Which pressure gives LaClO (P4/nmm) a density of 5.69 g/cm³, within 0.02 g/cm³? This is found by calculation, with PET-MAD-S 1.6 in UPET. The choice is restricted to 0, 1.5, 3 and 4.5 GPa.

First run at 0 GPa: the result is 5.39 g/cm³. 1.5 GPa is tried next because the value so far is too low and pressure raises the density. The result is 5.50 g/cm³. The last two runs, joined by a straight line, point to about 4.1 GPa. The run is made at 4.5 GPa, the nearest setting, and gives 5.70 g/cm³. This lies close enough to the target of 5.69 g/cm³, and the search stops after three runs.

Summary of every run, earliest first.

```
pressure (GPa)  density (g/cm³)
0                          5.39
1.5                        5.50
4.5                        5.70
```